Minimum direct gap of LiCl (rock salt) as a function of thickness of a film with (110) faces

At which thickness of a film with (110) faces does LiCl (rock salt) reach a minimum direct gap of 4.67 eV, within 0.03 eV? Runs with PBEsol in Quantum ESPRESSO 7.5 answer this. We can compute at 5.4, 9, 12.6 and 16.1 Å, and at no setting in between.

Run 1: 12.6 Å, result 5.17 eV. Result too high, direction unknown. At 16.1 Å: 5.20 eV. Direction reversed. Run at 9 Å returns 5.06 eV. The last step helped but fell short. Going on to 5.4 Å gives 4.68 eV. The target is met within tolerance after four runs. No further runs.